Problem: at which biaxial strain in the (001) plane does the mean nearest-neighbour distance of CdAg2 (I4/mmm) reach 2.8383 Å, within 0.0010 Å? We answer this with calculations using PET-OMAD-S in UPET. Only the settings -1.5, -0.75, 0, +0.75 and +1.5 % are available for the calculations.

The first run is at 0 %. It gives 2.8332 Å. Physics helps here: stretching a crystal usually moves its atoms apart. The current value is too low. So we move to +0.75 %. Its result is 2.8384 Å. The tolerance is met. The search took two runs. A finer estimate by interpolation puts exactly 2.8383 Å at about +0.736 %.